I searched 11 films that contain indium for an ionisation energy of 4.616 eV, with a tolerance of 0.070 eV, calculating one candidate at a time with LDA in GPAW 26.7.0. Before these calculations, the geometries had already been relaxed with PBE. I collected the band gap of the candidates from earlier calculations in this table:

\begin{tabular}{lrrr}
\hline
candidate & crystal structure & film & band gap (eV) \\
\hline
In5Sb2As3(110) & – & 11 Å, Sb at the surface & 0.286 \\
In6BiSb3As2(11-20) & – & 7 Å, As at the surface & 0.331 \\
Ga2InAsP2(100) & – & 8 Å, As at the surface & 1.209 \\
InTe(101) & I4/mcm & 11.1 Å & 0.411 \\
GaInSb2(11-20) & R3m & 9.1 Å & 0.604 \\
InAlN2(11-20) & R3m & 10.0 Å & 0.796 \\
InSb(110) & zinc blende & 9.3 Å & 0.609 \\
ScInS3(010) & Cm & 3.8 Å & 1.981 \\
InAs(110) & zinc blende & 10.9 Å & 0.454 \\
NaInF4(11-20) & R-3m & 7.8 Å & 3.924 \\
GaInAsP(11-20) & R3m & 6.2 Å & 0.535 \\
\hline
\end{tabular}

Earlier results for films that contain indium suggest that the ionisation energy is mostly higher when the band gap is larger. That guided my choice.

First I calculated InAs(110) and got 5.063 eV. This is too high, so a crystal with a smaller band gap is next: In6BiSb3As2(11-20), with 0.331 eV. It gives 4.954 eV. Since the value is too high, the next choice is In5Sb2As3(110), whose band gap is smaller at 0.286 eV. The result is 4.568 eV. This is the one, and the search ends here.